The question here is the biaxial strain in the (111) plane at which the mean nearest-neighbour distance of Mg2OsH6 (Fm-3m) comes to 1.8350 Å, within 0.0005 Å. It is answered by calculations with PET-OMat-S in UPET. Calculations can be done at -1.5, 0, +1.5 and +3 % and at no other setting.

A first calculation at 0 % yields 1.8443 Å. It is known that stretching a crystal usually moves its atoms apart. With the current value too high, the search continues at -1.5 %, which yields 1.8348 Å. This agrees with 1.8350 Å to within the tolerance, and the search is complete.